Setting the Poisson's ratio of TiPtGe (half-Heusler) by adjusting the share of Pt replaced by Ni

Using PBEsol in the unnamed code, we look for the share of Pt replaced by Ni that brings the Poisson's ratio of TiPtGe (half-Heusler) to 0.3161, within 0.0030. The set of possible runs is fixed: 0, 25, 50, 75 and 100 %.

A first calculation at 75 % yields 0.2831. That falls short of the target. To find out which way to go, we add a run at 100 %, and it gives 0.2615.

Wrong direction, then: the next run is on the other side, at 25 %, and gives 0.3142. This meets the target of 0.3161 within the tolerance, so no further runs are needed.